Sought here is the biaxial strain in the (0001) plane that gives Zn2TeS (P3m1) a density of 5.317 g/cm³ within 0.010 g/cm³. The values come from PBEsol in GPAW 26.7.0. At settings other than -3, -2, -1 and 0 %, no runs can be done.

Starting at 0 % yields 5.164 g/cm³. The value so far is too low. Since stretching a crystal usually lowers its density, the next run moves to -2 %, which gives 5.314 g/cm³. This falls within the tolerance, so the search for 5.317 g/cm³ ends with two runs.